**Searching films that contain copper for a chosen minimum direct gap**

Out of 8 films that contain copper, one with a minimum direct gap of 1.213 eV is sought, within 0.050 eV. Each candidate is calculated in turn with PBE in CP2K 2026.2.

The mean nearest-neighbour distance of each candidate is known from earlier calculations:

| candidate | crystal structure | film | mean nearest-neighbour distance (Å) |
|---|---|---|---|
| ScCuS2(11-20) | P3m1 | 5.6 Å | 2.3218 |
| YCuO2(11-20) | R-3m | 7.0 Å | 1.9154 |
| GaCuSe2(110) | I-42d | 3.9 Å | 2.3773 |
| AlCuS2(110) | I-42d | 9.4 Å | 2.2470 |
| CuCl(10-10) | wurtzite | 9.9 Å | 2.2910 |
| LaCuO2(11-20) | R-3m | 7.7 Å | 1.9467 |
| InCuSe2(110) | I-42d | 6.2 Å | 2.4523 |
| LiCuCl2(110) | – | 7 Å, Cu at the surface | 2.3314 |

In films that contain copper, as earlier results show, the minimum direct gap mostly falls as the mean nearest-neighbour distance rises: a larger mean nearest-neighbour distance goes with a smaller minimum direct gap. This guides the search. For a start, InCuSe2(110) is taken. Its minimum direct gap is 0.941 eV. Since the value is too low, LiCuCl2(110) is chosen next for its smaller mean nearest-neighbour distance, 2.3314 Å. It gives 1.228 eV. This crystal meets the target, which ends the search after two runs.